# Finding the biaxial strain in the (100) plane that gives TaAlO4 (Cmmm) a chosen minimum direct gap

The aim here is a minimum direct gap of 1.890 eV for TaAlO4 (Cmmm), to within 0.009 eV, by adjusting the biaxial strain in the (100) plane. Each trial is a calculation with PBEsol in FLEUR MaX-R8.1. The crystal structures used here had been relaxed beforehand with a different method, PBE. The calculations can only be carried out at a fixed set of settings, namely -1, 0, +1 and +2 %.

A first calculation at 0 % yields 1.823 eV. Since the result lies below the target and one run says nothing about the trend, a second run follows at +1 %. The result is 1.885 eV. The value now falls within the accepted range around the target, so the search is complete after two runs.